The study seeks the biaxial strain in the (0001) plane at which B2PN (P3m1) has a mean nearest-neighbour distance of 1.6913 Å, within 0.0010 Å. We run PBEsol in VASP to find it. Runs are available at -1.5, -0.75, 0, +0.75 and +1.5 % and at no other setting.

Our first run uses 0 % and returns 1.6892 Å.
With the value too low, the study turns to the side that the physics favours, because stretching a crystal usually moves its atoms apart. It runs +1.5 % and obtains 1.7004 Å.
Since the results at 0 % and +1.5 % bracket the target, the next run uses +0.75 %, which lies between them, and yields 1.6948 Å.
No available setting meets the tolerance. The neighbouring settings 0 % and +0.75 % bracket the target of 1.6913 Å, yet both miss it. Of the two, 0 % comes closest at 1.6892 Å. Linear interpolation places the target at about +0.28 %.

The next table gives each run from the description above in its original order.

```json
[
  {"strain (%)": 0, "mean nearest-neighbour distance (Å)": 1.6892},
  {"strain (%)": 1.5, "mean nearest-neighbour distance (Å)": 1.7004},
  {"strain (%)": 0.75, "mean nearest-neighbour distance (Å)": 1.6948}
]
```